Finding a crystal with a wanted formation energy among crystals that contain vanadium

The question is which of 14 crystals that contain vanadium has a formation energy of −0.79 eV/atom, within 0.10 eV/atom. We calculate the formation energy with PBEsol in Quantum ESPRESSO 7.5, one candidate at a time. We start from the mean nearest-neighbour distance of each candidate, which earlier calculations provide:

```json
[
  {"candidate": "VGaS2 (R-3m)", "mean nearest-neighbour distance (Å)": 2.40},
  {"candidate": "VIr3O6 (R3)", "mean nearest-neighbour distance (Å)": 2.03},
  {"candidate": "Nb2VC3 (Immm)", "mean nearest-neighbour distance (Å)": 2.15},
  {"candidate": "TaV2W (Heusler)", "mean nearest-neighbour distance (Å)": 2.67},
  {"candidate": "NbV5Ni2 (P-4m2)", "mean nearest-neighbour distance (Å)": 2.39},
  {"candidate": "NbV3O8 (Pmmm)", "mean nearest-neighbour distance (Å)": 1.93},
  {"candidate": "MgTaVO6 (Cm)", "mean nearest-neighbour distance (Å)": 1.82},
  {"candidate": "TaV4C5 (I4/mmm)", "mean nearest-neighbour distance (Å)": 2.04},
  {"candidate": "TiVGe2 (Pmmm)", "mean nearest-neighbour distance (Å)": 2.56},
  {"candidate": "NbVN2 (P-6)", "mean nearest-neighbour distance (Å)": 1.97},
  {"candidate": "Nb5VNi2 (P-4m2)", "mean nearest-neighbour distance (Å)": 2.54},
  {"candidate": "Ta2VWSi6Ge2 (I4mm)", "mean nearest-neighbour distance (Å)": 2.62},
  {"candidate": "HfTiV2O8 (C222)", "mean nearest-neighbour distance (Å)": 1.92},
  {"candidate": "HfVWC2 (R3m)", "mean nearest-neighbour distance (Å)": 2.12}
]
```

Within crystals that contain vanadium, earlier results link a larger mean nearest-neighbour distance to a higher formation energy in most cases. This relation shapes the choice of candidates.

For the first candidate, TaV2W, the result is −0.02 eV/atom.

The result is above the target, which points to a crystal with a smaller mean nearest-neighbour distance. Next is NbV5Ni2 (2.39 Å), giving −0.12 eV/atom.

Since the value is too high, we picked HfVWC2, which has a smaller mean nearest-neighbour distance of 2.12 Å. The result is −0.47 eV/atom.

A linear estimate from the two most recent results gives a mean nearest-neighbour distance of about 1.87 Å. The nearest remaining crystal is HfTiV2O8, with 1.92 Å, and it gives −2.85 eV/atom.

From a linear estimate through the last two points, the target corresponds to a mean nearest-neighbour distance near 2.09 Å. The closest candidate left is TaV4C5, at 2.04 Å, which yields −0.52 eV/atom.

A straight line through the last two results puts the target at a mean nearest-neighbour distance of about 2.03 Å. Of the remaining candidates, VIr3O6 (2.03 Å) comes nearest, and it gives −0.85 eV/atom.

This crystal meets the target within the tolerance, so no further candidates were needed after six runs.